This experiment searches 12 crystals that contain magnesium for a mean nearest-neighbour distance of 2.1511 Å, allowing 0.0200 Å either way. Each candidate is calculated separately with PET-OMat-S, using UPET 0.3.1.

The following table lists the candidates with their mean atomic mass, which is known beforehand.

| candidate | structure | mean atomic mass (u) |
|---|---|---|
| MgAgP | P-62m | 54.38 |
| Mg3Sn2PbSe6 | C2/m | 82.61 |
| CaMgSi2P4 | I-4 | 30.56 |
| MgVPI | P4/mmm | 58.28 |
| Mg2CdAs2 | P-4m2 | 62.17 |
| MgTaNbO6 | P-42_1m | 43.79 |
| GdMgFe4 | F-43m | 67.49 |
| MgHgS2 | P4/mmm | 72.25 |
| Mg2ZnCdSe4 | Pm | 67.79 |
| MgCdPCl | Pmm2 | 50.78 |
| Mg3Zn2Cd3Se8 | Pm | 73.29 |
| MgZnO2 | R-3m | 30.42 |

A guide for the search comes from earlier results for crystals that contain magnesium. Within this group, a higher mean atomic mass mostly goes with a larger mean nearest-neighbour distance. We start with CaMgSi2P4. Its mean nearest-neighbour distance comes out as 2.3639 Å. Because the last result exceeds the target, MgZnO2 is taken next for its lower mean atomic mass of 30.42 u. Its result is 2.1383 Å. This value satisfies the tolerance, and the search among the crystals stops with this one.